Which biaxial strain in the (001) plane gives the density we want for Si4SnC5 (Imm2)

We want the biaxial strain in the (001) plane at which Si4SnC5 (Imm2) has a density of 4.122 g/cm³, to within 0.004 g/cm³. To find it we run GFN1-xTB in tblite at several settings. Runs are possible only at -1, -0.5, 0, +0.5 and +1 %.

Starting point: 0 %, which gives 4.164 g/cm³.

The value so far is too high. Since stretching a crystal usually lowers its density, the next setting to try is +1 %, which gives 4.120 g/cm³.

That is within the tolerance, so the search ends here.